### Determination of the pressure required for a target change in volume per atom in HfB2 (P6/mmm)

The change in volume per atom of HfB2 (P6/mmm) was calculated with the unnamed code at the PBEsol level for several values of the pressure, until a value of -0.88 % was reached within 0.10 %. The search is limited to the values 2.5, 5, 7.5 and 10 GPa, at which calculations can be performed.

The first calculation, performed at 5 GPa, yielded -1.83 %. The first result is below the target, so a second point at 7.5 GPa was calculated to find the direction of change. A value of -2.69 % was obtained. From a straight line through the two most recent points, the target is expected at about 2.2 GPa. The run at 2.5 GPa, the nearest available setting, yielded -0.93 %. With this value, the target is reproduced within the tolerance, and the search was terminated.